Calculations with r2SCAN, run in VASP 6.6.1, were used to find the pressure that brings the minimum direct gap of Te (P3_121) to 0.23 eV, allowing a deviation of 0.02 eV. Calculations for this entry are available only at 0, 0.5, 1, 1.5 and 2 GPa.

Starting at 0 GPa, the calculation gives 0.53 eV. Too high at the extreme setting, so the next run moves inward. At 1 GPa the result is 0.31 eV.

By a linear estimate from the last two runs, the target should lie near 1.36 GPa. Using the closest available setting, 1.5 GPa, gives 0.24 eV. The value is close enough to the target of 0.23 eV, which ends the search after three runs.